The task is to find, among 16 crystals that contain oxygen, one whose mean nearest-neighbour distance is 1.9381 Å to within 0.0200 Å. Each candidate is calculated separately with PBEsol in the unnamed plane-wave code.

For all candidates, the mean atomic mass is known in advance:

```
candidate    structure  mean atomic mass (u)
Ba2SrO3           Cmcm                 68.38
Sr2MgTeO6        Fm-3m                 42.31
Hf2TiMoO8           Pm                 52.40
SrCaRh3O8          R3m                 43.42
ZrSiN2O             Cc                 32.66
ScInW2O8         P-3m1                 54.62
TiAlBi2O6          R-3                 58.88
BaSnP2O8          C2/m                 37.16
LaGdCuO4          Cmcm                 60.53
HfWO5           Pmn2_1                 63.19
LuScMn4O8         C2/m                 40.55
SrRu2O6          P-31m                 42.86
Na5In3O4            Cm                 43.62
BaNb3O6            R3m                 51.20
ZnCdGe2O6           R3                 41.90
Sc3AlGa4O12         P1                 31.64
```

For crystals that contain oxygen, earlier results show that mean atomic mass and mean nearest-neighbour distance mostly rise together: a higher mean atomic mass usually means a larger mean nearest-neighbour distance. The choice follows from this. The search starts with Hf2TiMoO8, which gives 2.0076 Å. Since the value is too high, we choose BaNb3O6, whose mean atomic mass is lower, at 51.20 u. Its result is 2.1167 Å. With BaNb3O6, the value moved away from the target instead of towards it. This shows that the mean atomic mass does not settle the matter alone, and the search continues. To bring the value down, we pick a crystal whose mean atomic mass is lower: Sr2MgTeO6, at 42.31 u. The result is 2.1066 Å. The result is above the target. We therefore turn to a crystal with a lower mean atomic mass, namely ZrSiN2O (32.66 u), and obtain 1.7299 Å. From a straight line through the two latest results, we expect the target near a mean atomic mass of 37.99 u. The nearest remaining candidate is BaSnP2O8, with 37.16 u, which gives 1.6818 Å. The rule of thumb fails for BaSnP2O8, whose result moved away from the target. So the mean atomic mass is not the whole story. We continue the search. To bring the value up, we pick a crystal whose mean atomic mass is higher: ZnCdGe2O6, at 41.90 u. The result is 1.9295 Å. Its value matches the target of 1.9381 Å within the tolerance, and the search stops after six runs.